The search covers 10 crystals of space group I-4. The goal is a band gap of 6.7 eV, within 0.2 eV. Each candidate is calculated in turn with PBE in GPAW 26.7.0.

Earlier calculations provide the volume per atom of every candidate. The table shows them.

\begin{tabular}{lr}
\hline
candidate & volume per atom (Å³) \\
\hline
Cu2SnPbSe4 & 27.624 \\
Cu2SiPbSe4 & 25.382 \\
Zr2HfSiO8 & 10.875 \\
CaGa2Se4 & 27.880 \\
SiO2 & 16.471 \\
GaCuBS4 & 17.963 \\
Ag2HgI4 & 40.276 \\
CrAgMoBiO8 & 13.472 \\
SiCO4 & 10.815 \\
Cu2GePbSe4 & 26.203 \\
\hline
\end{tabular}

For crystals of space group I-4, earlier results link volume per atom and band gap. A larger volume per atom usually comes with a smaller band gap. The next candidate is chosen on this basis.

1. The search starts with CrAgMoBiO8, whose band gap is 1.4 eV.
2. The result lies below the target. Next is SiCO4, with a smaller volume per atom of 10.815 Å³. It gives 6.8 eV.

This is the crystal that was sought. The search ends.